Among 9 crystals of space group P6_3mc, find one with a Young's modulus of 100 GPa (tolerance 5 GPa). Calculations: PET-OMat-S in UPET, one candidate per run. The mean nearest-neighbour distance of every candidate is already known from previous calculations:

```
candidate  mean nearest-neighbour distance (Å)
Na6ZnSe3S                                2.678
Ga2InAs3                                 2.525
GePb2C                                   2.459
Zn2CdO3                                  2.027
TaC                                      2.085
Ga4SbP3                                  2.428
FeBC                                     1.754
LuScOs4                                  2.736
Cs6ZnSe4                                 3.149
```

Going by past results for crystals of space group P6_3mc, those with a larger mean nearest-neighbour distance mostly show a lower Young's modulus, and the candidate is chosen accordingly.

Starting with Ga2InAs3: 79 GPa. Too low. A smaller mean nearest-neighbour distance should help, so the next candidate is Ga4SbP3, with a mean nearest-neighbour distance of 2.428 Å. It gives 102 GPa. 102 GPa for Ga4SbP3 is close enough to 100 GPa. That took two runs.